**Looking through crystals of space group Pm-3m for a given density**

We search 8 crystals of space group Pm-3m for a density of 10.7 g/cm³, within 0.3 g/cm³, calculating one candidate at a time with PBE in VASP. For each candidate, the mean atomic mass is already known. Here it is:

```
candidate  mean atomic mass (u)
Re                       186.21
Ba4Nb                    128.45
Ag3SF                     74.93
WTe4                     138.85
Tc                        97.00
Ru                       101.07
Ca3AsP                    45.23
Rb4Br3                    83.08
```

For crystals of space group Pm-3m, earlier results tell us something useful: when the mean atomic mass is higher, the density is mostly higher too. So we let the mean atomic mass steer the search.

Our first calculation, for Ag3SF, gives a density of 6.5 g/cm³.

The result is below the target, so we go for a higher mean atomic mass. With Ru, at 101.07 u, we get 10.6 g/cm³.

So this is the crystal we are looking for, and we stop after two runs.